I want to know at what share of Ti replaced by Sn the lattice parameter a of HfTi3O8 (Immm) comes to 6.0735 Å, within 0.0200 Å, and I determine this from r2SCAN calculations run in GPAW. Only the following settings can be run: 0, 33.3, 66.7 and 100 %.

A first calculation at 66.7 % yields 6.3156 Å. That is too high, and one run does not tell me which direction to go, so I tried 100 % next. It gives 6.4067 Å. Moving that way took the result further from the target. At 33.3 %, on the other side, I get 6.1761 Å. The straight line through the last two results meets the target at about 4 %. At 0 %, the closest setting, the result is 6.0627 Å. This is close enough to the target of 6.0735 Å, and the search ends after four runs.

For reference, I have collected all runs in the table that follows, in the order in which they were made.

```
share replaced (%)	a (Å)
66.7	6.3156
100	6.4067
33.3	6.1761
0	6.0627
```